## Which of the crystals of three elements has the wanted band gap?

Consider 14 crystals of three elements. Using HSE03 in VASP, we calculate the band gap candidate by candidate until one reaches 4.474 eV within 0.200 eV. The crystal structures used here had been relaxed beforehand with another method, PBE.

We begin with the mean atomic mass, already known for each candidate and collected in the table.

| candidate | structure | mean atomic mass (u) |
|---|---|---|
| Mg2Pb3Se5 | I4/mmm | 106.51 |
| BaTiO3 | R3m | 46.64 |
| TiAl3O6 | R3 | 22.48 |
| Al3As2N | P3m1 | 40.80 |
| In3AsP2 | P3m1 | 80.22 |
| ScCuTe2 | P3m1 | 90.93 |
| Ti2CO6 | C222 | 22.64 |
| Zr3HfO8 | P-4m2 | 48.35 |
| Si2N2O | Cmc2_1 | 20.04 |
| VAlO4 | P6_3mc | 23.65 |
| ZnSO4 | Pnma | 26.91 |
| Al2SbAs | P-4m2 | 62.66 |
| Hf3Si3N8 | P-6 | 52.27 |
| AlPO4 | P6_3mc | 20.33 |

Earlier results for crystals of three elements show that mean atomic mass and band gap mostly move in opposite directions, so that a higher mean atomic mass tends to go with a smaller value of band gap. We use this to guide the choice among the candidates. First we calculate Mg2Pb3Se5 and obtain a band gap of 1.026 eV. This is too low, so we turn to a crystal with a lower mean atomic mass: Al2SbAs, whose mean atomic mass is 62.66 u. It gives 1.177 eV. That falls short, so we pick a candidate with a lower mean atomic mass, namely VAlO4 (23.65 u), which yields 4.485 eV. We have therefore found the crystal we were looking for, after three runs in total.